Finding the strain along [11-20] under uniaxial stress that gives W2SeS3 (P3m1) a chosen minimum direct gap

The question here is at which strain along [11-20] under uniaxial stress the minimum direct gap of W2SeS3 (P3m1) reaches 1.511 eV, to within 0.010 eV. We answer it with GLLB-SC calculations in GPAW. The crystal structures were relaxed beforehand with PBE+D3(BJ). Any answer must be taken from the settings that can actually be run, which are 0, +1, +2 and +3 %.

A first calculation at 0 % yields 1.777 eV.

With the first run at the end of the available range and its result too high, the search can only move one way. Next is +1 %, which gives 1.711 eV.

The direction was right but the step too short. A run further on, at +2 %, gives 1.605 eV.

The linear estimate based on the last two results is about +2.9 %, so the next run is at +3 %, the nearest available setting. It gives 1.517 eV.

That is within the tolerance, and the search is complete.